## Setting biaxial strain in the (0001) plane so that Al3SbAs2 (P3m1) has the wanted band gap

r2SCAN calculations in VASP are used to find the biaxial strain in the (0001) plane at which Al3SbAs2 (P3m1) has a band gap of 0.738 eV, to within 0.008 eV. Runs are limited to -1, -0.5, 0, +0.5 and +1 %.

Initial setting 0 % gives 0.812 eV. Above target. To find the direction, a second run at -1 %: 0.885 eV. The last two points put the target near +1.01 % on a straight line. Run at +1 %, the nearest available, gives 0.733 eV. This meets the target within the tolerance, and no further runs are needed.